**A target density and where to find it among crystals that contain tantalum**

Here 12 crystals that contain tantalum are checked one at a time for a density of 8.291 g/cm³, to within 0.300 g/cm³, using EAM in LAMMPS 22 Jul 2025. The candidates and their known mean atomic mass are as follows.

| candidate | structure | mean atomic mass (u) |
|---|---|---|
| Ta3Mo2 | Fmmm | 146.95 |
| TaW | Amm2 | 182.39 |
| TaMo | I4_1/amd | 138.45 |
| Ta3Ni4 | R-3 | 111.09 |
| Ta5W3 | P2/m | 182.03 |
| TaWMo | Fmm2 | 153.58 |
| Ta2WMo2 | Cm | 147.53 |
| TiTaAlMo | F-43m | 87.94 |
| TaFe2 | P6_3/mmc | 97.55 |
| Ta3AlCo8 | C2/m | 86.77 |
| Ta2Co | I4/mcm | 140.28 |
| TiTaW6 | Pmmm | 166.48 |

The choice is guided by earlier results for crystals that contain tantalum. There, crystals with a higher mean atomic mass mostly had a higher density.

Candidate one is Ta3Ni4, which gives 13.851 g/cm³. The result is too high. We move to TiTaAlMo, whose mean atomic mass is lower at 87.94 u, and get 8.338 g/cm³. That fits the target of 8.291 g/cm³. The crystal is found after two runs.